## Searching crystals of space group C2 for a chosen volume per atom

We have 11 crystals of space group C2 and want one whose volume per atom is 21.54 Å³, give or take 0.70 Å³. The volume per atom is calculated with VASP at the PBE+D3(BJ) level, one crystal at a time.

The mean atomic mass is already known for all the candidates. It is listed below.

\begin{tabular}{lr}
\hline
candidate & mean atomic mass (u) \\
\hline
SiPbCl6 & 56 \\
GaB5Sb3N3 & 44 \\
CuAuO4F2 & 45 \\
SiPbI6 & 125 \\
GdYBr6 & 91 \\
AuSbP2Se6 & 85 \\
AlPTe2S2 & 63 \\
TeS2 & 64 \\
NiRhCl6 & 47 \\
SiPbBr6 & 89 \\
Te2S & 96 \\
\hline
\end{tabular}

A helpful pattern from earlier results on crystals of space group C2 is that a higher mean atomic mass usually comes with a larger volume per atom. We follow it when choosing. The first candidate is TeS2. Its volume per atom comes out as 24.65 Å³. We are above the target, so we go to SiPbCl6, whose mean atomic mass is lower at 56 u. This gives 28.03 Å³. With SiPbCl6, we have moved away from the target despite the rule of thumb. The mean atomic mass alone does not decide the result, and we carry on searching. We are above the target, so we go to CuAuO4F2, whose mean atomic mass is lower at 45 u. This gives 13.31 Å³. Using a linear estimate from the last two results, the target should lie at a mean atomic mass of about 51 u. The nearest candidate left is NiRhCl6, at 47 u, which gives 21.24 Å³. The result is near enough to 21.54 Å³, and this crystal is the one we wanted.